This search determines the biaxial strain in the (10-10) plane that brings the density of BaO (NiAs type) to 6.32 g/cm³, within 0.01 g/cm³. Calculations use r2SCAN+D4 and are performed in VASP. Runs are available only at the following settings: -3, -2, -1 and 0 %.

At -3 %, the calculated value is 6.46 g/cm³. Because stretching a crystal usually lowers its density, and the value obtained so far is too high, the search moves to -2 %. This run gives 6.39 g/cm³. A straight line through the last two runs reaches the target at about -1.0 %. The nearest available setting is -1 %, which gives 6.32 g/cm³. This meets the target within the tolerance, which concludes the search.